The question was which pressure brings the maximum atomic spin moment of Fe3Si (Fm-3m) to 2.374 μB, give or take 0.006 μB. I answered it with WC runs in FLEUR. Before these runs, the structures were relaxed with a different method, PBE. Keep in mind that the settings are limited to 0, 5, 10 and 20 GPa.

At 5 GPa, the result was 2.467 μB. The value was too high. With one point I didn't know the direction, so I tried 0 GPa. That gave 2.498 μB.

Drawing a straight line through the last two points gives about 20.0 GPa. The closest I could run was 20 GPa, which gave 2.377 μB. This lies within the tolerance of the target. The search took three runs.

All runs are in the table below, first to last.

| pressure (GPa) | max. spin moment of an atom (μB) |
|---|---|
| 5 | 2.467 |
| 0 | 2.498 |
| 20 | 2.377 |